**Si3Ge3N8 (P-6): finding the biaxial strain in the (0001) plane that gives the wanted minimum direct gap**

The question here is which biaxial strain in the (0001) plane gives Si3Ge3N8 (P-6) a minimum direct gap of 4.67 eV, within 0.03 eV. I calculated it with HSE06@PBE in GPAW. The crystal structures were relaxed with PBE before these calculations. Runs are possible at -1.5, -0.75, 0, +0.75 and +1.5 % and at no other settings.

First run: 0 %, result 4.51 eV. Too low so far. With only one point the direction is unclear, so the second run is at -0.75 %, giving 4.66 eV. That is within the tolerance, so the search ends here.